Search for the biaxial strain in the (10-10) plane that brings the in-plane stress of AlB4N5 (R3m) to -9.1 GPa, within 2.0 GPa, using PET-MAD-S 1.6 calculations in UPET 0.3.1. The available settings are -2, -1, +1 and +2 %. No runs are possible between or beyond them.

Starting at -2 % gives -17.4 GPa. The result is too low, and more stretching needs more tensile stress. Moved to -1 % accordingly, which gives -8.3 GPa. Inside the tolerance, so search finished. Total: two runs. By interpolation between the runs, the setting for exactly -9.1 GPa is about -1.09 %.